### A target volume per atom among crystals of space group Pm-3m

The task is to find which of 11 crystals of space group Pm-3m has a volume per atom of 15.98 Å³, within 0.90 Å³. The volume per atom is calculated for one candidate at a time with PBEsol in the unnamed plane-wave code. For all candidates, the mean atomic mass is known beforehand:

| candidate | mean atomic mass (u) |
|---|---|
| VN | 32.5 |
| Yb | 173.1 |
| Mg3SnO | 41.5 |
| Mn3GeN | 50.3 |
| Hf3SiO8 | 57.6 |
| Zn3SnO | 66.2 |
| C | 12.0 |
| Ca3SnO | 51.0 |
| Ba3PbO | 127.0 |
| Al | 27.0 |
| As | 74.9 |

The choice of candidate follows a trend from earlier results for crystals of space group Pm-3m: where the mean atomic mass is higher, the volume per atom is mostly larger as well.

The search starts with C, which gives 5.46 Å³. With the value too low, Zn3SnO follows, with a higher mean atomic mass of 66.2 u. It yields 15.49 Å³. The result is close enough to the target, and the search stops at this crystal.